**Finding the biaxial strain in the (001) plane at which SiGe5N8 (Pm) reaches the wanted volume per atom**

The question here is at which biaxial strain in the (001) plane the volume per atom of SiGe5N8 (Pm) reaches 11.89 Å³, within 0.02 Å³. I answered it with r2SCAN calculations in VASP. I should say that runs are possible at -0.8, 0, +0.8 and +1.6 % and at nothing in between.

At 0 %, the first calculation gave 12.02 Å³.

The value so far is too high. Since stretching a crystal usually gives it more volume, the next setting belongs on the side that corrects this, so I tried -0.8 %, which gives 11.90 Å³.

That meets the target within the tolerance, so there was no need to go further. In all, the search used two runs.